To find the strain along [001] under uniaxial stress that gives Al2AsP (P-4m2) a transverse strain of -1.0 % within 0.1 %, I ran LDA calculations in VASP 6.6.1. Runs are possible only at -3, -1.5, +1.5 and +3 %.

The first run, at +1.5 %, gives -0.5 %. The value so far is too high. Since a crystal that is stretched in one direction usually shrinks across it, the next run was +3 %, which gave -1.0 %. This lies within the tolerance of the target, which ends the search.